Goal: find the biaxial strain in the (0001) plane at which the in-plane stress of InAlN2 (R3m) equals 3.78 GPa to within 0.50 GPa. Method: PBEsol calculations in VASP. Runs can be done at -1.6, -0.8, +0.8 and +1.6 %, and at no other setting.

Run 1 is at +0.8 % and gives 2.63 GPa. The next run uses +1.6 % and gives 5.10 GPa. This choice follows from two facts: the value so far is too low, and more stretching needs more tensile stress. Settings +0.8 % and +1.6 % bracket the target of 3.78 GPa, yet both results lie outside the tolerance, and no setting exists between them. The best available result is therefore 2.63 GPa, obtained with +0.8 %. Drawing a straight line between the two results gives about +1.17 % as the point where the target would be reached.